## A crystal of required mean nearest-neighbour distance, sought among crystals that contain tin

Candidates are drawn from 13 crystals that contain tin, and for each in turn the mean nearest-neighbour distance is calculated with SG4 in VASP 6.6.1. The aim is a value of 2.07 Å, within 0.03 Å.

Each candidate's mean atomic mass, known beforehand, is given in the table below.

```json
[
  {"candidate": "Ag2HgSnSe4", "structure": "I-42m", "mean atomic mass (u)": 106.37},
  {"candidate": "CuAgPdSn", "structure": "Pmmm", "mean atomic mass (u)": 99.14},
  {"candidate": "SnO2", "structure": "Pbca", "mean atomic mass (u)": 50.24},
  {"candidate": "Cd2GeSnP4", "structure": "Aem2", "mean atomic mass (u)": 67.51},
  {"candidate": "Cd2GeSnP4", "structure": "Fmm2", "mean atomic mass (u)": 67.51},
  {"candidate": "AuSn", "structure": "rock salt", "mean atomic mass (u)": 157.84},
  {"candidate": "SiSn", "structure": "P-3m1", "mean atomic mass (u)": 73.40},
  {"candidate": "SnO2", "structure": "P6_222", "mean atomic mass (u)": 50.24},
  {"candidate": "In2Ni3Sn", "structure": "P6/mmm", "mean atomic mass (u)": 87.40},
  {"candidate": "BaSnO3", "structure": "cubic perovskite", "mean atomic mass (u)": 60.81},
  {"candidate": "CdCu4HgSn2Te8", "structure": "Amm2", "mean atomic mass (u)": 114.09},
  {"candidate": "Cu2ZnSnSe4", "structure": "I-42m", "mean atomic mass (u)": 78.38},
  {"candidate": "SnO2", "structure": "I4_1/amd", "mean atomic mass (u)": 50.24}
]
```

The choice is guided by earlier results for crystals that contain tin, in which a higher mean atomic mass is mostly accompanied by a larger mean nearest-neighbour distance.

CuAgPdSn is taken first. Its mean nearest-neighbour distance is 2.76 Å.

The value lies above the target, so SnO2 (Pbca), whose mean atomic mass of 50.24 u is lower, is calculated next, giving 2.05 Å.

That result is within the tolerance, and this crystal is therefore the one sought.